Using SCAN in GPAW, we go through 10 crystals that contain cadmium one at a time, looking for a minimum direct gap of 1.0 eV within 0.1 eV.

For reference, these are the mean nearest-neighbour distances of the candidates from earlier calculations.

```json
[
  {"candidate": "Cd3TeSe2", "structure": "I-4m2", "mean nearest-neighbour distance (Å)": 2.68},
  {"candidate": "CaCdAsCl", "structure": "P-6m2", "mean nearest-neighbour distance (Å)": 2.69},
  {"candidate": "Cd2TeSe", "structure": "P3m1", "mean nearest-neighbour distance (Å)": 2.69},
  {"candidate": "InCdPS", "structure": "R3m", "mean nearest-neighbour distance (Å)": 2.52},
  {"candidate": "Mg2CdAs2", "structure": "P-3m1", "mean nearest-neighbour distance (Å)": 2.69},
  {"candidate": "CdZnS2", "structure": "P-4m2", "mean nearest-neighbour distance (Å)": 2.39},
  {"candidate": "CdS", "structure": "zinc blende", "mean nearest-neighbour distance (Å)": 2.53},
  {"candidate": "ZnCd3S4", "structure": "P-43m", "mean nearest-neighbour distance (Å)": 2.41},
  {"candidate": "Cd2TeS", "structure": "P3m1", "mean nearest-neighbour distance (Å)": 2.61},
  {"candidate": "Cd2TeSe", "structure": "R3m", "mean nearest-neighbour distance (Å)": 2.69}
]
```

We can use a trend from earlier results. For crystals that contain cadmium, the minimum direct gap is mostly smaller where the mean nearest-neighbour distance is larger. We begin with Cd2TeSe (R3m), which gives 0.5 eV. The value is too low. Going to a smaller mean nearest-neighbour distance, the next candidate is Cd2TeS at 2.61 Å, giving 0.4 eV. Cd2TeS does not follow the rule of thumb, as its result lies further from the target. So the mean nearest-neighbour distance alone does not settle it, and we continue. Since the result is below the target, we pick InCdPS, with a smaller mean nearest-neighbour distance of 2.52 Å. Result: 1.1 eV. InCdPS meets the target with 1.1 eV, after three runs in total.